This section locates the biaxial strain in the (010) plane at which the calculated volume per atom of Na2CaSnO4 (C2/m) equals 13.090 Å³, within 0.030 Å³. All runs use PBEsol in Quantum ESPRESSO 7.5. No setting other than -1.6, -0.8, 0, +0.8 and +1.6 % can be sampled.

We start at 0 % and obtain 12.764 Å³.

The value obtained so far is too low. It is known that stretching a crystal usually gives it more volume, so the search moves to +1.6 % and obtains 13.098 Å³.

The search is complete after two runs, since this value matches the target within the tolerance.